Calculations in GPAW with PBEsol give the electron affinity of one candidate at a time. The search covers 14 films that contain selenium. The target is 3.53 eV, within 0.04 eV. Earlier calculations give the band gap of each candidate. The table lists them.

```json
[
  {"candidate": "Sc2GeTe2Se2(100)", "crystal structure": "Imm2", "film": "5.6 Å", "band gap (eV)": 0.533},
  {"candidate": "Ag2Se(010)", "crystal structure": "Cmcm", "film": "15.5 Å", "band gap (eV)": 0.592},
  {"candidate": "TiSnSe4(110)", "crystal structure": "Imma", "film": "7.8 Å", "band gap (eV)": 0.244},
  {"candidate": "ZnSe(11-20)", "crystal structure": "wurtzite", "film": "6.0 Å", "band gap (eV)": 2.320},
  {"candidate": "InCuSe2(110)", "crystal structure": "I-42d", "film": "12.2 Å", "band gap (eV)": 0.445},
  {"candidate": "ZrGeSeO3(001)", "crystal structure": "–", "film": "10 Å, Se at the surface", "band gap (eV)": 0.303},
  {"candidate": "Pb3TeSe2(010)", "crystal structure": "P2_1/m", "film": "6.6 Å", "band gap (eV)": 0.470},
  {"candidate": "MgZnSe2(11-20)", "crystal structure": "R3m", "film": "6.1 Å", "band gap (eV)": 2.268},
  {"candidate": "ZnCu2GeSe2S2(110)", "crystal structure": "Pmn2_1", "film": "10.0 Å", "band gap (eV)": 0.996},
  {"candidate": "Zn2HgTe2Se(100)", "crystal structure": "Imm2", "film": "4.3 Å", "band gap (eV)": 1.586},
  {"candidate": "Cd2TeSe(11-20)", "crystal structure": "P3m1", "film": "4.4 Å", "band gap (eV)": 2.186},
  {"candidate": "Bi2Se2O(100)", "crystal structure": "P4/nmm", "film": "4.0 Å", "band gap (eV)": 1.047},
  {"candidate": "Sc2BiSeBrO3(101)", "crystal structure": "–", "film": "7 Å, Se at the surface", "band gap (eV)": 2.570},
  {"candidate": "CdCu2GeSe4(100)", "crystal structure": "I-42m", "film": "5.7 Å", "band gap (eV)": 0.789}
]
```

A rule from earlier results applies to films that contain selenium. Those with a larger band gap mostly have a smaller electron affinity. So the band gap guides the choice.

We start with CdCu2GeSe4(100). The result is 4.46 eV.

The value is above the target. Next is MgZnSe2(11-20), with a larger band gap of 2.268 eV. It gives 3.56 eV.

The search ends with MgZnSe2(11-20). Its value of 3.56 eV lies within the tolerance. Total: two runs.